Among 12 crystals that contain fluorine, a crystal is sought with a band gap of 4.981 eV, within a tolerance of 0.200 eV. The band gap of each candidate is calculated in turn with PBE, using VASP.

The candidates, together with their formation energies from earlier calculations, are listed below.

```
candidate,structure,formation energy (eV/atom)
CrCuF4,Cmmm,-2.04
Mg2Zn2H5F3,Cm,-1.08
LiMnF3,Pccn,-2.59
AlH2F,P4/mmm,-1.15
Al2GaF9,P4/mmm,-3.20
CsTlAs2F12,P-1,-2.29
CaLiAlF6,P-31c,-3.58
K2ClF,P4/mmm,-2.26
CdHgAsF,R3m,-0.55
CsPbF3,cubic perovskite,-2.53
K3ScCl4F2,I4/mmm,-2.39
Cs3RbF4,Cmmm,-2.65
```

Among crystals that contain fluorine, a higher formation energy has in earlier results mostly gone together with a smaller band gap. The search draws on this tendency.

LiMnF3 is calculated first and gives 2.259 eV. To raise the result, the search moves to a lower formation energy, selecting CaLiAlF6 (-3.58 eV/atom). The value obtained is 7.656 eV. A linear estimate from the last two results suggests a formation energy of roughly -3.09 eV/atom. Among the candidates left, Al2GaF9 (-3.20 eV/atom) is nearest, and its calculation yields 5.111 eV. This crystal is therefore the one sought, and the search ends.